We ask at which pressure the elastic constant C44 of NbAlRu2 (Heusler) reaches 120 GPa, within 1 GPa. PBEsol calculations in VASP answer this. Calculations are available only at 0, 3, 6, 9 and 12 GPa.

Run one uses 6 GPa and gives 129 GPa. This exceeds the target. A single run gives no direction. At 0 GPa, the result is 120 GPa. The result lies within the tolerance. The search ends after two runs.